This section reports on a search for the share of Si replaced by Ge at which SiC (P6_3mc) attains a density of 4.029 g/cm³, with a tolerance of 0.100 g/cm³. All runs use PBEsol in the unnamed code. Only the settings 0, 25, 50, 75 and 100 % are open to calculation in the present work.

The initial run was made at 50 % and produced 4.671 g/cm³. As the value is too high and the direction of the dependence is not yet known, a second run followed at 100 %, with the result 5.916 g/cm³. On a straight-line estimate through the last two results, the target lies at about 24 %. The next run was therefore made at 25 %, the nearest possible setting, and gave 3.971 g/cm³. The search is therefore complete, having required three runs in total.